## ZnCu2SiS4 (Pmn2_1): finding the biaxial strain in the (001) plane that gives the wanted volume per atom

To find the biaxial strain in the (001) plane at which the volume per atom of ZnCu2SiS4 (Pmn2_1) comes to 17.35 Å³, give or take 0.04 Å³, I did a series of PBEsol runs in GPAW 26.7.0. I have -3.6, -2.4, -1.2 and 0 % to choose from when setting up runs, and nothing in between.

At 0 % the result is 17.67 Å³. The result so far is too high. Since stretching a crystal usually gives it more volume, I moved to -1.2 %, which gives 17.38 Å³. The target of 17.35 Å³ is met within the tolerance, and the search stops.